At which biaxial strain in the (0001) plane does the minimum direct gap of Li2TaNbO6 (R-3) reach 2.948 eV, within 0.008 eV? We answer this with PBEsol calculations in VASP 6.6.1. Settings available for runs: 0, +0.8, +1.6 and +2.4 %. Intermediate values are not covered.

The search begins at 0 %, with a result of 2.972 eV. +1.6 % is tried next and gives 2.898 eV. It was the only direction left, because the first run used an extreme setting and its value was too high. A straight line through the two latest runs hits the target near +0.52 %, so the next run is at +0.8 %. It gives 2.934 eV. Neither 0 % nor +0.8 % gives a result within the tolerance, although the target 2.948 eV lies between them and no setting lies in between. Of the two, +0.8 % is closer, with 2.934 eV. A linear estimate places the target at about +0.51 %.